I want to find the strain along [001] under uniaxial stress at which InAs (zinc blende) has a volume per atom of 28.206 Å³, within 0.010 Å³. For this I use GFN1-xTB in tblite 0.8.0. My calculations are limited to the following settings: -2.4, -1.2, 0, +1.2 and +2.4 %.

At 0 % I obtain 28.157 Å³.

So far the result is too low, and I know that stretching a crystal usually gives it more volume. That points me to +1.2 %. It gives 28.207 Å³.

That is within the tolerance, so I stop here.